Question: which of the 16 crystals that contain antimony has a band gap of 1.31 eV, within 0.08 eV? The band gap is calculated with HSE03 in VASP 6.6.1, one candidate at a time. Structures: relaxed with r2SCAN before these calculations.

Candidates and their known mean atomic mass:

| candidate | structure | mean atomic mass (u) |
|---|---|---|
| AlSb2As2N | I-4m2 | 72.39 |
| IrSb3 | Im-3 | 139.38 |
| GeSnSb2Te5 | Cm | 119.21 |
| GaIn2SbAs2 | Imm2 | 95.16 |
| Al2InSb3 | Imm2 | 89.01 |
| Mg6Sb3As | R-3m | 58.60 |
| NaSbO3 | Pnma | 38.55 |
| Al4SbAs3 | Pmm2 | 56.81 |
| Cd6Sb3As | R-3m | 111.47 |
| In2SbN | P-4m2 | 91.35 |
| InSb | zinc blende | 118.29 |
| In5Sb3P2 | Imm2 | 100.13 |
| Mg2BiSb3O12 | Cmm2 | 45.27 |
| Al2GaSb3 | Cc | 81.49 |
| BiSb | rock salt | 165.37 |
| ZrCoSb | half-Heusler | 90.64 |

Trend for crystals that contain antimony from earlier results: higher mean atomic mass, mostly smaller band gap. The candidates are chosen accordingly.

First candidate: BiSb, with a band gap of 0.00 eV. Since the last result is too low, the next candidate has a lower mean atomic mass: Cd6Sb3As, at 111.47 u, giving 0.00 eV. Below the target, so the choice moves to a lower mean atomic mass. Al4SbAs3 (56.81 u) gives 1.35 eV. The target is 1.31 eV, and this crystal meets it. Total: three runs.